### The ionisation energy of films that contain silicon: a search for a target value

Among 8 films that contain silicon, which one has an ionisation energy of 4.1 eV, within 0.1 eV? To answer this, we calculate the ionisation energy with AM05 in SIESTA 5.4.2, one candidate after another. The structures used here come from an earlier relaxation with r2SCAN. The table below gives the band gap of each candidate, taken from earlier calculations.

| candidate | crystal structure | film | band gap (eV) |
|---|---|---|---|
| SiO2(001) | C2/c | 10.3 Å | 1.94 |
| SiGeO4(001) | P2_1/c | 7.0 Å | 2.91 |
| Y2Si2O7(010) | P2_1/c | 5.4 Å | 3.88 |
| ZnSiAsP(010) | Cc | 11.6 Å | 0.81 |
| SiGe2(101) | I4_1/amd | 7.7 Å, H-capped | 1.35 |
| Si2Ge3Sn(010) | Imm2 | 12.1 Å, H-capped | 0.70 |
| Si3Sn(100) | C2/m | 13.2 Å, H-capped | 0.85 |
| Ti2Pt2SiGe(11-20) | R3m | 10.4 Å | 0.15 |

For films that contain silicon, earlier results indicate that the band gap and the ionisation energy tend to rise together. This informs which candidate to try. A first calculation, for Ti2Pt2SiGe(11-20), gives an ionisation energy of 3.9 eV. This is too low. The next candidate should have a larger band gap. We take Si2Ge3Sn(010), with a band gap of 0.70 eV. It gives 4.0 eV. This crystal meets the requirement, and the search ends.